Matching a wanted density within a set of crystals that contain zinc

Here we search 11 crystals that contain zinc for a density of 4.6 g/cm³, allowing 0.1 g/cm³. The calculations use LAK in VASP 6.6.1 and treat one candidate at a time. For every candidate the mean atomic mass is known in advance, as listed below.

```json
[
  {"candidate": "ZnPb2O3 (C2/m)", "mean atomic mass (u)": 88},
  {"candidate": "Zn2SeS (P3m1)", "mean atomic mass (u)": 60},
  {"candidate": "MgZnSe2 (R-3m)", "mean atomic mass (u)": 62},
  {"candidate": "Mg3ZnO4 (P4/mmm)", "mean atomic mass (u)": 25},
  {"candidate": "Zn3HgSe2S2 (P3m1)", "mean atomic mass (u)": 77},
  {"candidate": "MgZnSe2 (P3m1)", "mean atomic mass (u)": 62},
  {"candidate": "Mg3ZnSe2S2 (P3m1)", "mean atomic mass (u)": 45},
  {"candidate": "MgZnTe2 (P3m1)", "mean atomic mass (u)": 86},
  {"candidate": "MgZnSe2 (R3m)", "mean atomic mass (u)": 62},
  {"candidate": "NdTaZnPbO6 (F-43m)", "mean atomic mass (u)": 69},
  {"candidate": "MgZn3Se4 (Pmm2)", "mean atomic mass (u)": 67}
]
```

In earlier results for crystals that contain zinc, crystals whose mean atomic mass is higher mostly have a density that is higher. This gives us a reasonable order in which to try the candidates.

1. The calculation for MgZnSe2 (R3m) comes first and gives 4.1 g/cm³.
2. That lies below the target, so we look for a higher mean atomic mass. The choice is MgZn3Se4, whose mean atomic mass is 67 u, and the result is 4.5 g/cm³.

That matches the target of 4.6 g/cm³, so this is the crystal we wanted, and the search is complete after two runs.